**Picking one of the crystals of space group Fmm2 that contain sulfur by its longitudinal speed of sound**

Using PET-MAD-S 1.6 in UPET, the longitudinal speed of sound of 9 crystals of space group Fmm2 that contain sulfur is calculated one at a time until one comes to 2.9 km/s, within 0.1 km/s.

From earlier calculations, the mean nearest-neighbour distance of each candidate is already known. Here they are:

| candidate | mean nearest-neighbour distance (Å) |
|---|---|
| ZnCu2PbSe2S2 | 2.3744 |
| Zn2AlAgSe2S2 | 2.3564 |
| Ag2HgSnTe2S2 | 2.5804 |
| TiZnCu2Se2S2 | 2.3213 |
| Mg2Ge2SeC2S | 2.1252 |
| Pb2SeS3 | 2.4718 |
| Cu2HgSiSe2S2 | 2.2832 |
| Na2HgSnTe2S2 | 2.6137 |
| ZnCu2SnSe2S2 | 2.3551 |

For crystals of space group Fmm2 that contain sulfur, earlier results suggest that the mean nearest-neighbour distance and the longitudinal speed of sound mostly move in opposite directions: a larger mean nearest-neighbour distance tends to mean a lower longitudinal speed of sound. I chose the candidates with this in mind.

1. The first candidate was ZnCu2PbSe2S2, with a longitudinal speed of sound of 4.0 km/s.
2. The result lies above the target. The next candidate was Ag2HgSnTe2S2, with a larger mean nearest-neighbour distance of 2.5804 Å, and it gave 3.2 km/s.
3. That is too high, so the next candidate has a larger mean nearest-neighbour distance: Na2HgSnTe2S2, with 2.6137 Å. It gave 2.9 km/s.

That matches the target of 2.9 km/s within the tolerance, so this is the crystal I was looking for. It took three runs to find it.